**Adjusting strain along [001] under uniaxial stress to reach a chosen mean nearest-neighbour distance in BaZrO3 (cubic perovskite)**

I wanted to find the strain along [001] under uniaxial stress at which the mean nearest-neighbour distance of BaZrO3 (cubic perovskite) reaches 2.2704 Å, within 0.0003 Å, using PET-MAD-S 1.6+D3(BJ) calculations in UPET 0.3.1. Calculations can be carried out at -2, -1, 0, +1 and +2 % and at no other setting.

I started at 0 % and obtained 2.2688 Å. The value so far is too low. Since stretching a crystal usually moves its atoms apart, I moved to +1 %, which gave 2.2697 Å.

From a straight line through the last two runs I expected the target near +1.8 %. The run at +2 %, the nearest setting, gave 2.2705 Å. The result lies within the tolerance of the target, so no further runs are needed.